Share of Zr replaced by Ti needed for a chosen longitudinal speed of sound in ZrRe2 (P6_3/mmc)

At which share of Zr replaced by Ti does the longitudinal speed of sound of ZrRe2 (P6_3/mmc) reach 4.99 km/s, within 0.01 km/s? We answer this with PBEsol calculations in the unnamed plane-wave code. We can only run the calculations at 25, 50, 75 and 100 %.

A first calculation at 100 % returns 5.05 km/s. The first run used an end setting and gave a value that was too high. Only settings on one side remain. The next is 50 %, which gives 4.99 km/s. This lies within the tolerance of the target. The search took two runs.